**Adjusting pressure to reach a target mean nearest-neighbour distance in SrSe (rock salt)**

Calculations at the PET-OMat-S level in UPET 0.3.1 are used here to find at which pressure the mean nearest-neighbour distance of SrSe (rock salt) equals 3.109 Å, within 0.007 Å. The available settings are 0, 2, 4 and 8 GPa, and runs at settings in between are not possible.

At 0 GPa, the first result is 3.152 Å. The value so far is too high. Because pressure usually brings the atoms closer together, the next run uses 4 GPa, which gives 3.067 Å. A straight line through the last two runs reaches the target at about 2.0 GPa. The nearest available setting is 2 GPa, which gives 3.105 Å. Here the result falls within the tolerance around the target 3.109 Å, and the search ends.